Objective: identify which of 9 crystals that contain zirconium has a volume per atom of 22.8 Å³, within 0.6 Å³. The volume per atom is calculated with PBEsol in SIESTA, one candidate at a time.

Known mean atomic mass for all candidates:

\begin{tabular}{lr}
\hline
candidate & mean atomic mass (u) \\
\hline
BaZrPI (R3m) & 96.6 \\
SrZrRuPbO6 (Pmmm) & 58.3 \\
ZrWC2 (R-3m) & 74.8 \\
La3ZrO (Pm-3m) & 104.8 \\
ZrNi2Sn (Heusler) & 81.8 \\
ZrWN2 (R-3m) & 75.8 \\
ZrSiC2 (P-4m2) & 35.8 \\
ZrHfSi2O8 (I-4m2) & 37.8 \\
ZrHfTi2N4 (Pmmm) & 52.7 \\
\hline
\end{tabular}

Guide for crystals that contain zirconium: a higher mean atomic mass mostly means a larger volume per atom, according to earlier results.

Candidate 1: SrZrRuPbO6. Result: 13.0 Å³. The last value is too low. Moving to a higher mean atomic mass, the next candidate is BaZrPI, with 96.6 u. It gives 28.1 Å³. By a linear estimate from the last two results, the target lies at a mean atomic mass near 83.2 u. ZrNi2Sn, at 81.8 u, is the closest remaining candidate and gives 15.1 Å³. After three runs, the search ends with no crystal found. On the evidence and the guiding rule, the required mean atomic mass lies between 81.8 u and 96.6 u, and no remaining candidate has a mean atomic mass in that range. The nearest value obtained was that of BaZrPI, 28.1 Å³.